The aim was to find the pressure at which the lattice parameter c of Al3Cu3N2F6 (P-4m2) reached 9.57 Å, within 0.02 Å. This was done with PBE calculations in Quantum ESPRESSO. Only the settings 0, 2, 4 and 8 GPa were available for the runs.

A first run was made at 0 GPa and gave 9.74 Å. At this stage the result was too high. It is known that pressure usually shortens the lattice parameters, so the search moved to 2 GPa. There the value was 9.65 Å. Drawing a straight line through the last two results placed the target near 3.8 GPa. The closest setting available was 4 GPa, and it gave 9.58 Å. This was within the tolerance, and the search ended there.